At what strain along [0001] under uniaxial stress does the Fermi velocity of Mn2TeSe (P-6m2) reach 3.20 ×10⁵ m/s, to within 0.01 ×10⁵ m/s? We answer this with calculations using PBEsol in VASP 6.6.1. The set of available settings is limited to -3.6, -2.4, -1.2 and 0 %.

A first run at 0 % yields 3.27 ×10⁵ m/s.

At the extreme setting the value is too high. With no setting further out to try, the search has to continue on the opposite side, and −1.2 % is the next candidate. Its result is 3.20 ×10⁵ m/s.

That is within the tolerance, so the search finishes after two runs.